At which strain along [100] under uniaxial stress does the volume per atom of MoO3 (Cmcm) reach 12.388 Å³, within 0.020 Å³? We answer this with r2SCAN+rVV10 calculations in VASP. The accessible settings are restricted to -2, -1, 0, +1 and +2 %.

The search begins at 0 %, with a result of 12.214 Å³. +2 % is chosen next because the value is too low and stretching a crystal usually gives it more volume. This run gives 12.391 Å³.

The search is complete after two runs, since this value matches the target within the tolerance. Between the runs, the exact value of 12.388 Å³ corresponds to about +1.97 %.